For AgGaS2 (I-42d), the biaxial strain in the (001) plane giving a volume per atom of 20.84 Å³ within 0.01 Å³ is sought through PET-OMAD-S calculations in UPET. Within this study, simulations are restricted to -1, 0, +1 and +2 %.

Initially, at 0 %, the value is 20.96 Å³. Because stretching a crystal usually gives it more volume, a result that is too high points to -1 % as the next setting. This run gives 20.84 Å³. Since this matches the target of 20.84 Å³ within the tolerance, no further runs are needed.